Finding the biaxial strain in the (0001) plane that gives GaS (P6_3/mmc) a chosen minimum direct gap

At what biaxial strain in the (0001) plane does the minimum direct gap of GaS (P6_3/mmc) come to 1.635 eV, within 0.040 eV? Calculations with PBE+D3(BJ) in VASP answer this. The available settings are limited to -1.6, -0.8, 0, +0.8 and +1.6 %.

The first calculation is done at -1.6 %. It comes out at 2.043 eV.

The value from the first run, made at one end of the range of settings, is too high. The remaining candidates all lie on one side of it. Taking 0 % next, we get 1.654 eV. The result falls within the tolerance, so the search is finished after two runs.